Which of the crystals of two elements has the mean nearest-neighbour distance we are after?

Which of 9 crystals of two elements has a mean nearest-neighbour distance of 2.52 Å, within 0.05 Å? To find out, we calculate the mean nearest-neighbour distance with rVV10 in the unnamed code, one candidate at a time. Here is the known mean atomic mass for each candidate:

```
candidate          mean atomic mass (u)
SnS (zinc blende)                 75.38
PbSe (I4/mmm)                    143.09
In2S3 (Cmc2_1)                    65.16
PbSe (Cmcm)                      143.09
SeO2 (P2_12_12_1)                 36.99
CdTe (rock salt)                 120.00
MoO3 (Cmcm)                       35.99
FeSe (Cmme)                       67.41
SiF4 (C2/c)                       20.82
```

For crystals of two elements, earlier results show that mean atomic mass and mean nearest-neighbour distance tend to rise together: a higher mean atomic mass mostly means a larger mean nearest-neighbour distance. We use this to pick the next candidate.

First up is SnS, and its mean nearest-neighbour distance is 2.82 Å. That is too high, so the next pick has a lower mean atomic mass: In2S3, at 65.16 u. It gives 2.52 Å. This is the crystal we were looking for.